The task in this exercise is to find the biaxial strain in the (001) plane that brings the mean nearest-neighbour distance of CoPdPt2Si2Ge2 (I4mm) to 2.408 Å, to within 0.001 Å, using PBEsol as implemented in VASP. Calculations are available only at the following settings: 0, +0.5, +1 and +1.5 %.

The first run, at 0 %, gives 2.415 Å.
Our first choice was an extreme setting, and it produced a value that is too high. Only one side of the range is left to search. Running +0.5 % gives 2.408 Å.
The search ends at +0.5 % with 2.408 Å, after two runs.